**Which biaxial strain in the (0001) plane gives W2Mo2Se7S (P3m1) the effective electron mass I want**

At which biaxial strain in the (0001) plane does the effective electron mass of W2Mo2Se7S (P3m1) reach 0.603 mₑ, within 0.006 mₑ? I answered this with PBE+D3(BJ) calculations in VASP. I have -2.4, -1.6, -0.8 and 0 % to choose from when setting up runs, and nothing in between.

First run: 0 %, result 0.639 mₑ. The next run uses -1.6 % and gives 0.548 mₑ. I chose it because the first run, made at the extreme setting, gave a result that was too high, so only settings on one side were left. A straight line through the last two runs reaches the target at about -0.63 %. The nearest setting available is -0.8 %, which gives 0.600 mₑ. This meets the target of 0.603 mₑ within the tolerance, and I stopped after three runs.